Locating a crystal of specified mean nearest-neighbour distance among crystals that contain calcium

Which of 9 crystals that contain calcium has a mean nearest-neighbour distance of 2.052 Å, within 0.030 Å? The mean nearest-neighbour distance is calculated for one candidate at a time with MACE-MPA-0 in MACE 0.3.16. The candidates and their known mean atomic masses are listed here.

```
candidate    structure  mean atomic mass (u)
Ca2Mn2O5          Pbam                 30.00
CaLi4N2       I4_1/amd                 13.69
Ca2HfO4           Pbam                 46.09
BaCaZrNbO6          Cm                 45.75
CaZn3O4           P3m1                 37.53
Ca2Pb2BiSbS       I4mm                122.48
CaLi4HgSn2        R-3m                 63.23
Ca2TaBiO6         Amm2                 56.61
SrCaZrTiO6       F-43m                 36.28
```

Earlier results for crystals that contain calcium show that those with a higher mean atomic mass mostly have a larger mean nearest-neighbour distance. This guides the choice of candidate. Ca2Pb2BiSbS is taken first. Its mean nearest-neighbour distance is 2.894 Å. The value lies above the target, so Ca2HfO4, whose mean atomic mass of 46.09 u is lower, is calculated next, giving 2.180 Å. A linear estimate from the last two results places the target near a mean atomic mass of 32.40 u. The closest remaining candidate is Ca2Mn2O5, at 30.00 u, which yields 2.033 Å. With the target of 2.052 Å met within the tolerance, the search ends here, after three runs, with this crystal.